GaInN2 (P3m1): adjusting strain along [0001] under uniaxial stress to reach a wanted volume per atom

The aim here is a volume per atom of 13.261 Å³ for GaInN2 (P3m1), accurate to 0.010 Å³, and the setting to vary is the strain along [0001] under uniaxial stress. All runs use PET-OMAD-S+D3(BJ) in UPET. The calculations are limited to a fixed set of settings, namely -1.2, 0, +1.2 and +2.4 %, and no values in between are available.

The first run, at 0 %, gives 13.186 Å³. The value so far is too low. Since stretching a crystal usually gives it more volume, the next setting should lie on the side this indicates, and so we take +1.2 %, which gives 13.264 Å³. This result is within the tolerance, so the search is finished. An interpolation between the runs places exactly 13.261 Å³ at roughly +1.15 %.